## Search over strain along [1-100] under uniaxial stress for a target minimum direct gap of SnSe2 (CdI2 type)

I wanted to find the strain along [1-100] under uniaxial stress at which the minimum direct gap of SnSe2 (CdI2 type) reaches 0.949 eV, within 0.030 eV, using PBE+D3(BJ) calculations in VASP. In this setup, runs are possible only at -3, -1.5, 0, +1.5 and +3 %.

The first run, at 0 %, gave 0.807 eV. The value is below the target. To find the direction, I tried +3 %, which gave 0.497 eV. From a straight line through the last two runs I expected the target near -1.4 %. The run at -1.5 %, the nearest setting, gave 0.945 eV. The result lies within the tolerance of the target, so no further runs are needed.

The table below lists all runs described above in the order in which I made them.

```
strain (%)	minimum direct gap (eV)
0	0.807
3	0.497
-1.5	0.945
```